Finding the strain along [001] under uniaxial stress at which Zr3HfO8 (P-4m2) reaches a given density

Using PBE in Quantum ESPRESSO 7.5, we search for the strain along [001] under uniaxial stress at which the density of Zr3HfO8 (P-4m2) lies within 0.009 g/cm³ of 7.158 g/cm³. The setting cannot be varied freely here, because results can be obtained at -3, -2, -1 and 0 % and at no other values.

The first run, at 0 %, gives 6.986 g/cm³. So far the value is too low. Since stretching a crystal usually lowers its density, the next setting should lie on the side that corrects this, and we therefore try -2 %, which gives 7.099 g/cm³. If the last two results are joined by a straight line, the target falls at about -3.0 %. We calculate at -3 %, the available setting nearest to it, and get 7.157 g/cm³. The result lies within the tolerance, and the search for 7.158 g/cm³ is complete after three runs.